# Dependence of the Poisson's ratio of ZnTe (zinc blende) on pressure

This section determines the pressure required for ZnTe (zinc blende) to reach a Poisson's ratio of 0.313 within 0.001. All runs were performed in Quantum ESPRESSO at the PBEsol level. Of all conceivable settings, runs are possible only at 0, 0.5, 1, 1.5 and 2 GPa.

The search was started at 1.5 GPa, where a value of 0.318 was obtained.

Being above the target, this value calls for a second run to show which way to go. At 1 GPa, 0.312 was obtained.

This is within the tolerance of the target, and the search was ended after two runs.